## Adjusting biaxial strain in the (001) plane to bring HfSiSn2O8 (Cmmm) to a target volume per atom

Aim of these runs: find the biaxial strain in the (001) plane at which the volume per atom of HfSiSn2O8 (Cmmm) comes to 11.753 Å³ within 0.040 Å³. Method: revTPSS, program: VASP. Runs are possible at -1.5, 0, +1.5 and +3 % only, so I have to work with those points.

First run at 0 %: 11.250 Å³. Stretching a crystal usually gives it more volume. With the current value too low, that points me to +3 %, and the run there gives 11.734 Å³. This is close enough to 11.753 Å³, and the search ends.